## Searching among crystals that contain antimony for a given density of states near the Fermi level

We look among 11 crystals that contain antimony for one with a density of states near the Fermi level of 0.34 states/eV per atom, within 0.02 states/eV per atom. The candidates are calculated one after the other with SCAN, using VASP 6.6.1.

The table below lists the mean nearest-neighbour distance of each candidate, taken from earlier calculations.

| candidate | structure | mean nearest-neighbour distance (Å) |
|---|---|---|
| SnSb | zinc blende | 2.942 |
| Sb2AsN | P-4m2 | 2.413 |
| Al3Sb2N | P3m1 | 2.288 |
| Zr2GaSb3 | P-4m2 | 2.903 |
| InAuSb2 | P-4m2 | 2.679 |
| GaInSbN | P3m1 | 2.188 |
| InNiSb | half-Heusler | 2.678 |
| GaInSbN | R3m | 2.186 |
| SnSb | P6/mmm | 3.073 |
| WSb2 | I4/mcm | 2.857 |
| Si3Sb4 | P-43m | 2.626 |

Within crystals that contain antimony, earlier calculations suggest that a larger mean nearest-neighbour distance usually comes with a higher density of states near the Fermi level. That tendency guides which candidate is tried next.

1. The search begins with SnSb (P6/mmm), for which the calculation gives 0.48 states/eV per atom.
2. Since the value exceeds the target, the next candidate should have a smaller mean nearest-neighbour distance. This is Zr2GaSb3, at 2.903 Å, which yields 0.35 states/eV per atom.

That matches the target, 0.34 states/eV per atom, and the search ends here.